**Protocol: setting the mean nearest-neighbour distance of AlNi (CsCl type) through the share of Ni replaced by Rh**

Target: a mean nearest-neighbour distance of 2.48 Å for AlNi (CsCl type), within 0.01 Å, reached by adjusting the share of Ni replaced by Rh. Method: PBEsol, in VASP. Calculations are available only at the following settings: 0, 25, 50, 75 and 100 %.

Starting at 25 %, the result is 2.51 Å. A second run at 75 % is needed, as the value is too high and one point alone cannot show which way to go. It yields 2.56 Å.

This went the wrong way. A run on the opposite side, at 0 %, gives 2.48 Å. That is within the tolerance, and no further run is needed.